A crystal with a target band gap among crystals that contain selenium

A band gap of 1.1 eV, within 0.1 eV, is the target. The 12 candidates are crystals that contain selenium, and each is calculated individually with TASK in GPAW. Each crystal structure had first been relaxed using PBEsol.

The table below gives the known mean atomic mass for every candidate.

| candidate | mean atomic mass (u) |
|---|---|
| Cd2TeSe (P3m1) | 107.8 |
| Hg2TeSe (P3m1) | 151.9 |
| BaSe2 (C2/c) | 98.4 |
| ZnCdSeS (P3m1) | 72.2 |
| Zn2TeSe (P3m1) | 84.3 |
| Zn6Te5Se (P3m1) | 92.4 |
| Zn2SeS (R3m) | 60.4 |
| Zn2SeS (F-43m) | 60.4 |
| Na2Se (antifluorite) | 41.7 |
| SiSe2 (I-42d) | 62.0 |
| BeSe (zinc blende) | 44.0 |
| ZnHgSe2 (P3m1) | 106.0 |

Among crystals that contain selenium, a higher mean atomic mass mostly goes with a smaller band gap, as earlier results show. The search uses this to choose the next candidate.

Beginning with ZnCdSeS, the calculated band gap is 2.8 eV.

Since the result is too high, ZnHgSe2 is chosen next for its higher mean atomic mass of 106.0 u. It yields 1.0 eV.

The result meets the target of 1.1 eV within the tolerance. This crystal is the one sought, and the search ends after two runs.